The band gap of 13 crystals of space group F-43m is calculated one by one with PBE in Quantum ESPRESSO until one comes to 2.0 eV within 0.2 eV. Before these calculations, all structures had been relaxed with PBEsol. Candidates listed with their known mean atomic mass:

| candidate | mean atomic mass (u) |
|---|---|
| BaSrSnPbO6 | 64.7 |
| SnSiO4 | 35.1 |
| BaSrNiAsO6 | 45.5 |
| LaTiAlSnO6 | 42.8 |
| LaCdCuAu | 128.0 |
| SrHfNbPbO6 | 66.2 |
| CdHgS2 | 94.3 |
| LiInAgPd | 84.0 |
| CaRuPbBiO6 | 65.3 |
| TiSiO4 | 23.3 |
| Mg4SiGeO8 | 23.3 |
| ZrSiO4 | 30.6 |
| CsKAgSbCl6 | 61.4 |

Within crystals of space group F-43m, earlier data link a higher mean atomic mass with a smaller band gap in most cases. This guides the choice, and the rule is not applied beyond crystals of space group F-43m.

Starting with LaCdCuAu, the calculated band gap is 0.0 eV. Below target, so a lower mean atomic mass is needed. CdHgS2, at 94.3 u, gives 0.2 eV. The result falls short of the target. Next is CaRuPbBiO6, whose mean atomic mass is lower at 65.3 u, and it gives 0.0 eV. The result for CaRuPbBiO6 moved away from the target, against the rule of thumb, so the mean atomic mass is not all that counts. The search continues. The next candidate, SnSiO4, has a lower mean atomic mass of 35.1 u and gives 3.0 eV. The last two results, joined by a straight line, point to a mean atomic mass of about 45.2 u. Of the remaining crystals, BaSrNiAsO6 (45.5 u) is nearest, with 0.0 eV. Drawing a straight line through the last two results gives a mean atomic mass near 38.6 u. LaTiAlSnO6, with 42.8 u, is the closest left and gives 2.0 eV. The search stops here, since this crystal meets the target. Total: six runs.